Target density of GaBi (zinc blende): scan over biaxial strain in the (110) plane

Calculations with PBE in VASP were run for GaBi (zinc blende) to find the biaxial strain in the (110) plane giving a density of 7.160 g/cm³, within 0.010 g/cm³. The available settings were -3, -2, -1 and 0 %, and no runs were made at other values.

We started at 0 %, which gave 6.887 g/cm³. The value at that point was too low. Since stretching a crystal usually lowers its density, the next run used −1 %, which gave 6.971 g/cm³.

A linear estimate from the last two runs put the target at about −3.2 %, so we ran at −3 %, the closest setting available. It gave 7.154 g/cm³. That result was close enough to 7.160 g/cm³, so the search stopped after three runs.

The table below lists all runs described above, in the order in which they were made.

| strain (%) | density (g/cm³) |
|---|---|
| 0 | 6.887 |
| −1 | 6.971 |
| −3 | 7.154 |